The question for In2AsP (P3m1) is at which share of In replaced by Ga its mean nearest-neighbour distance reaches 2.5896 Å, within 0.0100 Å. I am answering it with r2SCAN calculations in the unnamed plane-wave code. My runs are restricted to 0, 16.7, 66.7, 83.3 and 100 %.

My first calculation was at 16.7 %. The result is 2.5163 Å.

The result lies below the target. To find out which way to go, I added a run at 0 %, with a result of 2.5831 Å.

This is within the tolerance, so I stopped the search after two runs.